This section determines the biaxial strain in the (001) plane at which the mean nearest-neighbour distance of TaNbN2 (Imm2) reaches 2.191 Å, within 0.002 Å, using PBEsol calculations in VASP 6.6.1. Runs can be carried out at -3, -2, -1 and 0 %, and at no other setting.

The search begins at 0 %, where the result is 2.207 Å.

The value obtained so far is too high. Since stretching a crystal usually moves its atoms apart, the next run uses -1 %, which gives 2.191 Å.

After two runs, the search ends at -1 %, where the value of 2.191 Å meets the target.